So, for AlGaInN3 (P3m1): which thickness of a film with (11-20) faces brings its surface energy to 1.540 J/m², to within 0.008 J/m²? We'll work it out with PBE, using VASP. The runs are limited to 4.9, 6.6, 8.2 and 9.9 Å, with nothing in between.

Our first run is at 8.2 Å, and it comes out at 1.403 J/m². We're under the target. To see which way things go, we try 9.9 Å, and that gives 1.373 J/m². Wrong direction, so we go the other way, to 6.6 Å, and get 1.405 J/m². That moved us toward the target but not all the way, so we push on to 4.9 Å. It gives 1.536 J/m². This is close enough to 1.540 J/m², within the tolerance, so the search is done after four runs.